# Ti2TaVSi4 (Pmm2): setting the density by pressure

We want to know at what pressure the density of Ti2TaVSi4 (Pmm2) comes to 6.3 g/cm³, give or take 0.1 g/cm³. To find out, we run PET-MAD-S 1.6 in UPET. Runs can only be done at the following settings: 0, 4, 8, 12 and 16 GPa.

Our starting point is 16 GPa, with a result of 7.0 g/cm³. The result so far is too high. Since pressure raises the density, the next run uses 12 GPa, which gives 6.9 g/cm³. The direction was right but the step was too small. Going on to 4 GPa, we get 6.5 g/cm³. A linear estimate from the last two runs points to about 0.0 GPa. We take 0 GPa, the closest available setting, and get 6.3 g/cm³. The result lies within the tolerance, which completes the search.